**Finding the biaxial strain in the (001) plane that gives Ni3PtSi3Ge (Pm) a target density**

Using PBE in VASP, we seek the biaxial strain in the (001) plane for which the density of Ni3PtSi3Ge (Pm) comes to 8.226 g/cm³, allowing a tolerance of 0.009 g/cm³. Because the runs could be performed only at -0.8, 0, +0.8 and +1.6 %, the search for the wanted value is restricted to these settings.

We begin at 0 %, which yields 8.160 g/cm³. The value so far was too low. Because stretching a crystal usually lowers its density, the next run used −0.8 %, which gave 8.221 g/cm³. The value is therefore acceptable, and the search concludes after two runs in total.